Target: band gap of Cs2O (R-3m) equal to 0.62 eV within 0.01 eV, varying thickness of a film with (11-20) faces. Method PBE, code Quantum ESPRESSO. Only 4.3, 6.4, 8.5 and 10.7 Å can be run, and nothing in between.

At 10.7 Å the result is 0.56 eV.

Result of the first run is too low, and it was taken at the outermost setting. The search therefore continues on the only side left, with 6.4 Å, giving 0.64 eV.

Between 6.4 Å and 10.7 Å the value crosses the target, so 8.5 Å comes next. It gives 0.62 eV.

That is within the tolerance of the target, so the search stops here after three runs.

The full list of runs, in order of execution:

```
thickness (Å)  band gap (eV)
10.7                    0.56
6.4                     0.64
8.5                     0.62
```